The strain along [001] under uniaxial stress at which the volume per atom of NbAlO4 (Cmmm) reaches 10.515 Å³, within 0.005 Å³, was sought by calculations at the r2SCAN level with VASP. For this search, computations are limited to the settings 0, +1, +2 and +3 %.

The search was started at 0 %. The result was 10.476 Å³. A value that is too low has been obtained up to this point. Since stretching a crystal usually gives it more volume, the setting +2 % is selected next, and the result is 10.548 Å³. A straight line through the last two runs reaches the target at about +1.1 %. The nearest available setting, +1 %, was used next and gave 10.512 Å³. The target of 10.515 Å³ is thus met within the tolerance, and the search is ended after three runs.